**Screening crystals with the zinc-blende structure for a chosen value of the maximum zone-centre phonon frequency without LO shift**

The task is to find, among 10 crystals with the zinc-blende structure, a crystal whose maximum zone-centre phonon frequency without LO shift is 104.8 cm⁻¹ to within 20.0 cm⁻¹. Candidates are computed one by one with PET-OMat-S in UPET 0.3.1.

Earlier calculations give the following values of bulk modulus for the candidates.

```
candidate  bulk modulus (GPa)
AlP                      82.0
GeSn                     43.5
HgSe                     39.5
SiSn                     52.4
GaP                      75.0
FeN                     254.1
BP                      151.1
ZnTe                     41.0
InP                      58.1
AlN                     189.9
```

The choice is guided by what earlier results show for crystals with the zinc-blende structure, namely that a higher bulk modulus mostly comes with a higher maximum zone-centre phonon frequency without LO shift.

Our first choice is FeN. Its maximum zone-centre phonon frequency without LO shift is 608.0 cm⁻¹. Too high. The next candidate, AlP, has a lower bulk modulus (82.0 GPa) and gives 427.3 cm⁻¹. To bring the value down, we pick ZnTe, whose bulk modulus of 41.0 GPa is lower. This yields 166.1 cm⁻¹. The result lies above the target. We therefore move to HgSe, with a lower bulk modulus of 39.5 GPa, and obtain 114.4 cm⁻¹. So this crystal is the answer, matching 104.8 cm⁻¹ closely enough.